## Finding the biaxial strain in the (001) plane at which PtSn3Se8 (C2/m) attains a chosen volume per atom

At what biaxial strain in the (001) plane does PtSn3Se8 (C2/m) reach a volume per atom of 24.894 Å³, within 0.040 Å³? I addressed this with a series of rev-vdW-DF2 calculations in VASP 6.6.1. Calculations can be carried out only at the following settings: -1, -0.5, 0, +0.5 and +1 %.

I started the search at 0 %, which gave 25.008 Å³. Given that stretching a crystal usually gives it more volume, and that the value so far was too high, the appropriate next setting was -0.5 %. At this setting I found 24.820 Å³. No available setting reached the target. The neighbouring settings -0.5 % and 0 % gave results on either side of 24.894 Å³, but neither fell within the tolerance. The closer of the two was -0.5 %, with 24.820 Å³, and a linear interpolation between them places the target at about -0.30 %.